**Search over pressure for a chosen Fermi velocity of PtIr (C2/m)**

Target: a Fermi velocity of 3.98 ×10⁵ m/s for PtIr (C2/m), within 0.01 ×10⁵ m/s. Calculations with PBE in VASP search over pressure. Only the settings 0, 2, 4, 6 and 8 GPa are available for runs.

A first calculation at 0 GPa yields 3.84 ×10⁵ m/s. The first run used the extreme setting and gave a value that is too low, so only settings on one side remain. The next is 4 GPa, which gives 3.91 ×10⁵ m/s. On a straight line through the last two points, the target lies at about 8.0 GPa. A run at the nearest setting, 8 GPa, gives 3.98 ×10⁵ m/s. That is close enough to 3.98 ×10⁵ m/s, within tolerance, so no further run is made.